To identify a crystal with a transverse speed of sound of 2.58 km/s (tolerance 0.10 km/s) among 10 crystals that contain aluminium, candidates were calculated sequentially with PBEsol in VASP 6.6.1. Values of volume per atom for each candidate, from earlier calculations, are listed below.

| candidate | structure | volume per atom (Å³) |
|---|---|---|
| AlGaBP3 | P3m1 | 17.296 |
| Al6Sb2As3P | C2 | 24.464 |
| AlGaCu2O4 | R-3m | 10.432 |
| Y3Mg2Al | P-3m1 | 25.005 |
| AlCuGe | half-Heusler | 16.522 |
| AlAgCl4 | P-42c | 28.843 |
| Al2In3SbAs4 | Cm | 27.158 |
| YAl2GaN4 | Pm | 12.367 |
| AlIn4As2P3 | R3m | 25.416 |
| Al5As2P3 | R3m | 21.415 |

Earlier results for crystals that contain aluminium show that those with a larger volume per atom mostly have a lower transverse speed of sound. This guides the choice of candidates.

First run: Y3Mg2Al, with a transverse speed of sound of 2.85 km/s. Since the value is above the target, AlIn4As2P3 is chosen next for its larger volume per atom of 25.416 Å³. It yields 2.57 km/s. With this result the target of 2.58 km/s is met. This is the crystal sought.